Matching a net spin moment per atom specification within crystals of space group Cmmm

This memo reports a search among 10 crystals of space group Cmmm for one with a net spin moment per atom of 0.475 μB, to within 0.090 μB. Candidates are calculated one after another with r2SCAN using the unnamed plane-wave code. The crystal structures had been relaxed with PBE before these calculations. Known values of the density of states near the Fermi level, from earlier calculations, are as follows.

```
candidate	DOS within 0.2 eV of the Fermi level (states/eV per atom)
TaMn	1.124
VTeO	0.515
Fe3Co	0.441
Fe5Co	0.533
TiVO4	0.440
MnRu3	0.946
TaVO4	0.328
Ag2Pt3Ru5	1.062
TaMoO4	0.190
NiCuF4	0.401
```

As earlier results for crystals of space group Cmmm show, a higher density of states near the Fermi level usually means a larger net spin moment per atom. Candidates are chosen with this in mind.

Starting with NiCuF4 gives a net spin moment per atom of 0.167 μB. With the result too low, the search moves to VTeO, whose density of states near the Fermi level is 0.515 states/eV per atom, a higher value. It yields 0.496 μB. Since this crystal fits, the search stops after two runs.